Which biaxial strain in the (0001) plane gives ZnS (wurtzite) a volume per atom of 20.45 Å³, to within 0.04 Å³? Runs with PBE in VASP settle the question. You can run the calculation only at -0.8, 0, +0.8 and +1.6 %.

A first calculation at 0 % gives 20.22 Å³. So far the result is too low. We know that stretching a crystal usually gives it more volume. This tells us which side to search, and the next run uses +1.6 %, which gives 20.69 Å³. From a linear estimate, the target lies at about +0.78 %. You run the nearest setting, +0.8 %, which gives 20.45 Å³. The value is within the tolerance, and the search ends after three runs.